At which biaxial strain in the (100) plane does the Fermi velocity of HfTiAg (I4mm) reach 4.043 ×10⁵ m/s? We allow a tolerance of 0.008 ×10⁵ m/s and find the answer with LDA calculations in FLEUR. The atomic positions and cell shapes come from an earlier relaxation with PBEsol. It helps to know from the start that runs are possible only at -1, -0.5, 0, +0.5 and +1 % and at no setting in between.

As a starting point we choose 0 %, and the calculation gives 3.984 ×10⁵ m/s.
This is too low. From one run alone we cannot tell which way to move, so a second run is made at -0.5 %. It gives 4.019 ×10⁵ m/s.
If we draw a straight line through the last two results, it meets the target at roughly -0.84 %. We take the closest available setting, -1 %, and get 4.041 ×10⁵ m/s.
This is within the tolerance, so we stop. In total the search needed three runs.

To keep track of the steps, all runs are collected here in the order they were carried out.

```json
[
  {"strain (%)": 0, "mean Fermi velocity (×10⁵ m/s)": 3.984},
  {"strain (%)": -0.5, "mean Fermi velocity (×10⁵ m/s)": 4.019},
  {"strain (%)": -1, "mean Fermi velocity (×10⁵ m/s)": 4.041}
]
```